Looking through crystals that contain zirconium for a crystal with a given maximum zone-centre phonon frequency without LO shift

Using VASP with PBEsol, we go through 9 crystals that contain zirconium, one at a time, to find a maximum zone-centre phonon frequency without LO shift of 759.6 cm⁻¹ within 10.0 cm⁻¹. Here is the mean nearest-neighbour distance of each candidate, as found in earlier calculations.

| candidate | mean nearest-neighbour distance (Å) |
|---|---|
| SrZrO3 (Imma) | 2.17 |
| Sr2ZrHfO6 (I4/m) | 2.17 |
| ZrHf3N4 (P4/mmm) | 2.24 |
| ZrSi (Pnma) | 2.59 |
| Zr3C2N (P-3m1) | 2.30 |
| MgZrAl2O6 (Imm2) | 1.91 |
| Zr3GeO8 (P-43m) | 1.96 |
| ZrSiO4 (P4/nbm) | 1.76 |
| ZrVC2 (P-6m2) | 2.12 |

Earlier results give us a hint for crystals that contain zirconium. Those whose mean nearest-neighbour distance is larger mostly have a maximum zone-centre phonon frequency without LO shift that is lower, so we pick candidates with that in mind.

For ZrSiO4, the first candidate, we obtain 891.7 cm⁻¹. With the result above the target, the next choice is Zr3GeO8, which has a larger mean nearest-neighbour distance of 1.96 Å. Its result is 725.8 cm⁻¹. A linear estimate from the last two results points to a mean nearest-neighbour distance near 1.92 Å. Among those left, MgZrAl2O6 is closest with 1.91 Å, and its result is 760.0 cm⁻¹. With this result within the tolerance, we have found our crystal after three runs in total.